The question here is at which pressure the mean nearest-neighbour distance of Sc4S3O3 (P2/m) reaches 2.196 Å, within 0.003 Å, and calculations with r2SCAN+D3(BJ) in the unnamed plane-wave code are used to answer it. Runs are possible at no settings other than 0, 4, 8, 12 and 16 GPa, so the question can be answered only to within the spacing of this set.

We begin at 0 GPa, where the calculation gives 2.240 Å. It is known that pressure usually brings the atoms closer together. With the current value too high, this fixes the side on which the search must continue, and the run with 4 GPa returned 2.223 Å.

On a linear estimate based on the last two runs the target lies at roughly 10.4 GPa. Of the settings available, 12 GPa comes closest, and there the result is 2.196 Å. The value is within the tolerance, so the search stops at this point.